Among 9 crystals with the Heusler structure, which one reaches a density of states near the Fermi level of 0.288 states/eV per atom, within 0.020 states/eV per atom? Calculations with LDA in VASP go through them one at a time. For every candidate, earlier calculations provide the mean nearest-neighbour distance, listed below.

```json
[
  {"candidate": "CrCo2Ge", "mean nearest-neighbour distance (Å)": 2.427},
  {"candidate": "TiPd2Sn", "mean nearest-neighbour distance (Å)": 2.741},
  {"candidate": "ScInCu2", "mean nearest-neighbour distance (Å)": 2.706},
  {"candidate": "Mg2CdAg", "mean nearest-neighbour distance (Å)": 2.868},
  {"candidate": "TiZnNi2", "mean nearest-neighbour distance (Å)": 2.481},
  {"candidate": "MnNi2Sn", "mean nearest-neighbour distance (Å)": 2.552},
  {"candidate": "LiPt2Ge", "mean nearest-neighbour distance (Å)": 2.588},
  {"candidate": "VAlOs2", "mean nearest-neighbour distance (Å)": 2.579},
  {"candidate": "Ti2MnCr", "mean nearest-neighbour distance (Å)": 2.539}
]
```

Previous results for crystals with the Heusler structure point to a simple pattern. Where the mean nearest-neighbour distance is larger, the density of states near the Fermi level is mostly lower, and the search follows that. Candidate one is ScInCu2, and it gives 0.356 states/eV per atom. The result is above the target. Moving to a larger mean nearest-neighbour distance, we try TiPd2Sn (2.741 Å), which gives 0.627 states/eV per atom. Here the rule of thumb fails: TiPd2Sn lands further from the target. Mean nearest-neighbour distance is clearly only part of the picture. The search continues. As the value lies above the target, Mg2CdAg is selected, having a larger mean nearest-neighbour distance of 2.868 Å. It gives 0.268 states/eV per atom. This crystal fits the target, and the search ends here.